This search concerns BaTiTe3 (P6_3/mmc): which biaxial strain in the (0001) plane brings its in-plane stress to 0.645 GPa, within 0.100 GPa? Each run is a calculation with r2SCAN in VASP 6.6.1. Only the settings -2, -1, +1 and +2 % are available for runs.

The first run, at -2 %, gives -1.555 GPa. It is known that more stretching needs more tensile stress. With the current value too low, this points to -1 % as the next setting, which gives -0.733 GPa. A straight line through the last two runs reaches the target at about +0.7 %. The nearest setting available is +1 %, which gives 0.674 GPa. This value meets the tolerance, and no further runs are needed.